In this exercise we look for the pressure at which SiGe (P-6m2) has a lattice parameter c of 12.9557 Å, within 0.0050 Å. The calculations are done with PBE in VASP. The setting cannot be varied freely here, because results can be obtained at 0, 0.5, 1, 1.5 and 2 GPa and at no other values.

Starting at 0 GPa, we find 13.0357 Å. At this stage the value is too high. It is known that pressure usually shortens the lattice parameters, and so the setting 0.5 GPa should bring the value closer to the target. The run gives 13.0074 Å. The straight line through the two latest runs meets the target at about 1.41 GPa. Taking the nearest available setting, 1.5 GPa, we find 12.9537 Å. Since this is close enough to the target of 12.9557 Å, no further runs are needed.